### Finding the share of Si replaced by Sn that gives Si3N4 (P6_3/m) a chosen formation energy

At which share of Si replaced by Sn does the formation energy of Si3N4 (P6_3/m) come to -0.36 eV/atom, within 0.07 eV/atom? The following runs with MS2 in VASP 6.6.1 settle this. Only the settings 0, 16.7, 50, 83.3 and 100 % can be used for runs.

The search begins with a run at 100 %, which gives 0.20 eV/atom.

The first run used the setting at one end of the available range, and its result was too high. That leaves only the settings on one side, so the workflow moves on to 83.3 %, which gives 0.04 eV/atom.

From a straight line through the last two points, the target should lie near 42 %. The nearest setting we can use is 50 %, and it gives -0.36 eV/atom.

That is close enough to -0.36 eV/atom to fall within the tolerance, and the search stops after three runs.

The table below lists every run described above, in the order in which it was made.

| share replaced (%) | formation energy (eV/atom) |
|---|---|
| 100 | 0.20 |
| 83.3 | 0.04 |
| 50 | -0.36 |